In this example we ask which of 12 crystals that contain germanium has a volume per atom of 15.697 Å³, within 0.700 Å³. The volume per atom is calculated for one candidate at a time, using PET-MAD-S 1.6 in UPET. Before we begin, we collect the known values of mean atomic mass for all candidates in a table.

```
candidate           mean atomic mass (u)
GeSb2Te2Se2 (Imm2)                   104
SiGe2Sn3N8 (Pm)                       46
ZrNbGe2O6 (Pmm2)                      43
Si8Ge6SnPb5 (Pm)                      91
Si3GeC4 (R3m)                         26
TiTaSi2Ge2 (C2)                       72
ScGeSbTe4 (I-4m2)                    107
Si4Ge2SnC (P3m1)                      49
Ge3Sn3P6N2 (P-6)                      56
Ge2Sn9C (P3m1)                       102
ReGe2 (I4/mmm)                       110
KNaGeF6 (F-43m)                       28
```

To choose among the candidates, we can draw on earlier results for crystals that contain germanium. In these, crystals with a higher mean atomic mass mostly have a larger volume per atom. A first calculation is made for Ge3Sn3P6N2. The result is 23.077 Å³. Since the value is too high, the next candidate should have a lower mean atomic mass. We take Si3GeC4 (26 u) and find 10.742 Å³. A straight line through the last two results places the target at a mean atomic mass of about 38 u. Of the remaining candidates, ZrNbGe2O6 comes nearest, with 43 u, and it gives 13.691 Å³. If we draw a straight line through the last two results, we expect the target near a mean atomic mass of 55 u. The closest remaining crystal is Si4Ge2SnC (49 u), which yields 19.726 Å³. The last two results define a straight line, which reaches the target at a mean atomic mass of approximately 45 u. The remaining candidate nearest to this is SiGe2Sn3N8, with 46 u, and it gives 14.115 Å³. At this point the search has no crystal to propose. With 15.697 Å³ as the goal, the results so far and the rule we followed indicate a mean atomic mass between 46 u and 49 u for the wanted crystal. None of the remaining candidates has a value in that range. For reference, the closest result was that of SiGe2Sn3N8, at 14.115 Å³.